**Search over share of Cu replaced by Pd for a given lattice parameter c in CoNiCu2 (Pmm2)**

EAM calculations in LAMMPS are used to find at which share of Cu replaced by Pd the lattice parameter c of CoNiCu2 (Pmm2) equals 10.11 Å, within 0.03 Å. Calculations can be carried out only at the following settings: 0, 25, 50, 75 and 100 %.

The first run, at 75 %, gives 10.67 Å. Since the value is too high and a single run gives no direction, a second run follows at 50 %, giving 10.53 Å. This moved toward the target without reaching it, so 0 % is tried next and gives 10.13 Å. This is within the tolerance of the target, and the search ends.